# Looking through crystals that contain selenium for a given band gap

The question is which of 8 crystals that contain selenium reaches a band gap of 2.313 eV within 0.060 eV. Each candidate gets its own r2SCAN+D3(BJ) calculation in the unnamed code.

The candidates and their mean atomic masses, which are already known:

\begin{tabular}{lrr}
\hline
candidate & structure & mean atomic mass (u) \\
\hline
Ga2Tl2Se3S & P3m1 & 102 \\
TiSn3SeS7 & Cm & 59 \\
GaAg2BSeS3 & P1 & 59 \\
TaMo3Se8 & Cm & 92 \\
In4Se3S3 & P2/m & 79 \\
In4TeSeS2 & P3m1 & 91 \\
K2Se3 & Cmc2\_1 & 63 \\
Ge3SnSe2S6 & P1 & 57 \\
\hline
\end{tabular}

For crystals that contain selenium, earlier results suggest that the band gap is mostly smaller when the mean atomic mass is higher. I pick the next candidate with this in mind.

Starting with In4TeSeS2, I obtain a band gap of 0.616 eV. To bring the value up I go to a lower mean atomic mass: Ge3SnSe2S6 at 57 u gives 2.338 eV. So this is the one, found after two runs.